### Strain along [001] under uniaxial stress as a control parameter for the mean nearest-neighbour distance of Si4GeSnN8 (Pm)

The question addressed here is the strain along [001] under uniaxial stress needed for the mean nearest-neighbour distance of Si4GeSnN8 (Pm) to reach 1.7663 Å within 0.0006 Å. It is answered by PBEsol calculations run in Quantum ESPRESSO 7.5. Calculations are available only at -3, -1.5, 0, +1.5 and +3 %.

A first calculation at 0 % yields 1.7622 Å. So far the value is too low. It is known that stretching a crystal usually moves its atoms apart. The next run accordingly used +1.5 % and obtained 1.7650 Å. The result approached the target but did not reach it. A further step to +3 % gives 1.7682 Å. The neighbouring settings +1.5 % and +3 % give results on either side of 1.7663 Å, both outside the tolerance. No setting in the search satisfies it. The best available is +1.5 %, with 1.7650 Å, while a linear estimate puts the target at about +2.1 %.